Thickness of a film with (110) faces required for a target minimum direct gap of GaAlN2 (P4/mmm)

Target: a minimum direct gap of 3.0 eV for GaAlN2 (P4/mmm), within 0.1 eV, set by thickness of a film with (110) faces. Runs use HSE06@PBE in GPAW. The structures used here are those relaxed with PBEsol. Runs can be performed at 4.1, 8.3, 12.4 and 16.6 Å and at no other setting.

The first run, at 12.4 Å, gives 2.7 eV. This is too low, and one run does not show which way to go, so a second run follows at 8.3 Å. It gives 2.8 eV. The last step fell short in the right direction, so 4.1 Å, further on, comes next: 3.1 eV. This meets the target within the tolerance, and no further runs are needed.